**Searching among crystals that contain nickel for a chosen density**

Among 12 crystals that contain nickel, is there one whose density comes to 6.9 g/cm³, within 0.2 g/cm³? The density of each candidate is worked out in turn, using r2SCAN in VASP 6.6.1.

For every candidate, the mean atomic mass is known in advance:

```
candidate	structure	mean atomic mass (u)
BaNiS3	P6_3/mmc	58.44
LuNi2B2C	I4/mmm	54.33
Al6Ni2CuPt3	Cmmm	77.34
HfNi2Sn	Heusler	103.65
ZnNiAg	P-62m	77.31
MgNiO2	R-3m	28.75
Ni3P	I-4	51.76
Ni2CuSn	Heusler	74.91
NiMoSi	half-Heusler	60.91
Nd2NiO4	I4/mmm	58.74
AlNi	P2_13	42.84
MgNi2O4	spinel	29.38
```

For crystals that contain nickel, past results indicate that the mean atomic mass and the density tend to rise together. A higher mean atomic mass therefore points to a higher density, which informs the next choice. For ZnNiAg, the first crystal calculated, the density is 9.0 g/cm³. Too high, so we turn to a lower mean atomic mass, choosing BaNiS3 (58.44 u), which gives 4.5 g/cm³. A linear estimate from the two latest results places the target at about 68.50 u in mean atomic mass. Ni2CuSn, at 74.91 u, is the closest remaining candidate, giving 9.6 g/cm³. A straight line through the last two results puts the target at a mean atomic mass of about 66.19 u. The nearest of the remaining candidates is NiMoSi, at 60.91 u, and it gives 7.0 g/cm³. This crystal is the one the search set out to find.